To answer at which strain along [0001] under uniaxial stress the mean nearest-neighbour distance of NbN (NiAs type) reaches 2.220 Å within 0.001 Å, runs with PBE in VASP are carried out. Within this work, runs are possible at -1, 0, +1 and +2 % and at no other settings.

A first run is made at −1 % and gives 2.208 Å. It is known that stretching a crystal usually moves its atoms apart. With the present value too low, the next run therefore uses +1 %, which yields 2.220 Å. Since this result is close enough to the target of 2.220 Å, the search ends.